The question is at which biaxial strain in the (110) plane the volume per atom of Ba2ScTaO6 (P4/mmm) reaches 14.45 Å³, within 0.02 Å³. Calculations with PET-OMat-S in UPET answer it. Runs are available only at 0, +0.5, +1 and +1.5 %.

At 0 %, the first run gives 14.41 Å³. So far the result is too low. Because stretching a crystal usually gives it more volume, the search moved to +0.5 %. That run gave 14.51 Å³. The result for 0 % lies on one side of 14.45 Å³, and the result for +0.5 % lies on the other. No setting lies between 0 % and +0.5 %. Neither result is close enough. The nearer result belongs to 0 % and is 14.41 Å³. A linear estimate for the target setting is about +0.20 %.